# Screening films that contain selenium for a wanted electron affinity

The question is which of 9 films that contain selenium has an electron affinity of 3.42 eV, within 0.05 eV. The electron affinity is calculated for one candidate at a time with r2SCAN+rVV10 in the unnamed plane-wave code. All structures used here come from an earlier relaxation with r2SCAN.

From earlier calculations, the band gap of each candidate is already known:

<table>
<tr><th>candidate</th><th>crystal structure</th><th>film</th><th>band gap (eV)</th></tr>
<tr><td>Cd2Hg3Te3Se2(010)</td><td>Cm</td><td>9.2 Å</td><td>1.156</td></tr>
<tr><td>Zn2SeS(11-20)</td><td>P3m1</td><td>9.7 Å</td><td>2.686</td></tr>
<tr><td>GaInAg2Se4(100)</td><td>I-4</td><td>15.0 Å</td><td>0.655</td></tr>
<tr><td>Cu2GeSe3(010)</td><td>Cc</td><td>11.9 Å</td><td>0.307</td></tr>
<tr><td>BeAg2SnSe4(100)</td><td>I-4</td><td>5.9 Å</td><td>0.196</td></tr>
<tr><td>FeAsSe(001)</td><td>P2_1/c</td><td>10.8 Å</td><td>0.153</td></tr>
<tr><td>MgZnSe2(10-10)</td><td>R-3m</td><td>7.7 Å</td><td>0.765</td></tr>
<tr><td>Zn2CdHg3Se3S3(10-10)</td><td>P31m</td><td>18.5 Å</td><td>0.995</td></tr>
<tr><td>CdHg2Te2Se(11-20)</td><td>P3m1</td><td>6.9 Å</td><td>1.242</td></tr>
</table>

Among films that contain selenium, the earlier results show a trend: a larger band gap mostly comes with a smaller electron affinity. This tells us where to look.

The first candidate is FeAsSe(001), with an electron affinity of 5.03 eV.

The value is above the target. A crystal with a larger band gap is needed, so I took Zn2SeS(11-20) (band gap of 2.686 eV), and it gives 3.45 eV.

That is within tolerance, so this crystal is the answer to the search.